Which of the crystals of space group P-6m2 has the wanted bulk modulus

The task is to find, among 12 crystals of space group P-6m2, a crystal with a bulk modulus of 54.62 GPa, to within 5.00 GPa. Each candidate is calculated separately with MACE-MPA-0 in MACE 0.3.16. Previous calculations provide the volume per atom of each candidate. The table lists them.

| candidate | volume per atom (Å³) |
|---|---|
| Ti4SiGe | 15.5 |
| Zn3Au | 15.9 |
| Zr4SeC2S | 16.1 |
| LiIn2Cu3 | 18.7 |
| Co3Cu | 11.2 |
| Cr3Fe3Sn2 | 14.1 |
| Nb4MoC2N3 | 10.9 |
| Ge3C | 18.3 |
| Mn6AuIr | 12.8 |
| Mn4AlGaC2 | 10.9 |
| Lu2ScGaS6 | 22.8 |
| Sc5Al3N8 | 12.2 |

The search is guided by earlier results for crystals of space group P-6m2: where the volume per atom is larger, the bulk modulus is mostly lower. First we calculate Sc5Al3N8: the bulk modulus is 169.77 GPa. The result exceeds the target. We pick a crystal with a larger volume per atom, Zr4SeC2S at 16.1 Å³, and obtain 162.01 GPa. We need a lower value and therefore a larger volume per atom. The next candidate, LiIn2Cu3 (18.7 Å³), yields 53.64 GPa. This crystal is the one that was looked for, and the search ends.